This section seeks the biaxial strain in the (0001) plane at which Se (P3_121) attains a band gap of 0.69 eV, to within 0.02 eV, using PBE+D3(BJ) as implemented in ABINIT. Calculations are available only at 0, +1.5, +3 and +4.5 %, so the answer can be given only in terms of these settings.

The search begins at 0 %, where the calculation yields 0.44 eV.

With the first run at one end of the range producing a value that was too low, only settings lying on one side were left to examine. Of these, +3 % came next, and the result was 0.69 eV. This falls within the tolerance around the target of 0.69 eV, so the search closes after two runs.